For Ta2O5 (Cmmm), the biaxial strain in the (001) plane is sought that gives a mean nearest-neighbour distance of 1.9702 Å, with a tolerance of 0.0010 Å. All runs use PBE in VASP. No setting other than 0, +0.75, +1.5 and +2.25 % can be used in the runs.

The first run is made at 0 % and gives 1.9491 Å. At this stage the result is too low, and stretching a crystal usually moves its atoms apart. Setting +1.5 % is therefore run next. It gives 1.9679 Å. The change was in the right sense but too small. A run further along, at +2.25 %, yields 1.9739 Å. Settings +1.5 % and +2.25 % are neighbours, and the target of 1.9702 Å lies between their results. Neither result is acceptable. The closest is that for +1.5 %, namely 1.9679 Å, and linear interpolation between the two suggests the target would be met at about +1.79 %.